Screening crystals of space group P-3m1 that contain arsenic by minimum direct gap

Which of 8 crystals of space group P-3m1 that contain arsenic has a minimum direct gap of 1.559 eV, within 0.050 eV? The minimum direct gap is calculated with WC in FLEUR, one candidate at a time. The geometries are those obtained by relaxing each crystal with PBEsol. The following table gives the known mean atomic mass for every candidate.

```
candidate  mean atomic mass (u)
CaZn2As2                  64.14
SrCd2As2                  92.46
SrMg2As2                  57.21
Mg3As2                    44.55
CaBe2As2                  41.59
BaCd2As2                 102.40
CaMg2As2                  47.71
SrZn2As2                  73.64
```

Guide for the search: in earlier results for crystals of space group P-3m1 that contain arsenic, a higher mean atomic mass mostly came with a smaller minimum direct gap.

The calculation for BaCd2As2, the first candidate, gives 0.255 eV. The value falls short of the target. A crystal with a lower mean atomic mass is next, SrMg2As2 with 57.21 u, and it gives 1.516 eV. This crystal is the one sought, and the search ends.